# Finding a crystal with the right minimum direct gap among crystals that contain gallium

The question here is which of 11 crystals that contain gallium has a minimum direct gap of 1.0 eV, within 0.1 eV. We calculate the minimum direct gap one candidate at a time with RPBE in Quantum ESPRESSO 7.5. Before any of this, the structures had already been relaxed with PBEsol. To guide the choice we have the mean atomic mass for all candidates, as listed here.

\begin{tabular}{lrr}
\hline
candidate & structure & mean atomic mass (u) \\
\hline
AlGa2P3 & Cm & 43.2 \\
AlGa3Sb4 & P-4m2 & 90.4 \\
GaInN2 & P3m1 & 53.1 \\
Al2GaAs3 & I-4m2 & 58.1 \\
AlGa2P3 & I-4m2 & 43.2 \\
Ga2O3 & Pbcn & 37.5 \\
Al2Ga2InP5 & R3m & 46.3 \\
AlGa2AsP2 & Imm2 & 50.5 \\
Al2GaP3 & I-4m2 & 36.1 \\
LiGaS2 & R-3m & 35.2 \\
Ga3AlN4 & P-4m2 & 36.5 \\
\hline
\end{tabular}

Earlier results for crystals that contain gallium show that those with a higher mean atomic mass mostly have a smaller minimum direct gap, and we use this to guide the choice.

First up is Ga2O3, with a minimum direct gap of 2.8 eV. The result exceeds the target. The next choice, AlGa3Sb4, has a higher mean atomic mass of 90.4 u and gives 0.5 eV. This is below the target. The next crystal is Al2GaAs3, whose mean atomic mass of 58.1 u is lower. It gives 1.4 eV. Let's take stock after three runs. Going by the results so far and the rule we used to steer the search, the crystal we want should have a mean atomic mass between 58.1 u and 90.4 u. None of the candidates we haven't tried yet falls in that window, so the search ends here without a match. The closest we got was Al2GaAs3, at 1.4 eV.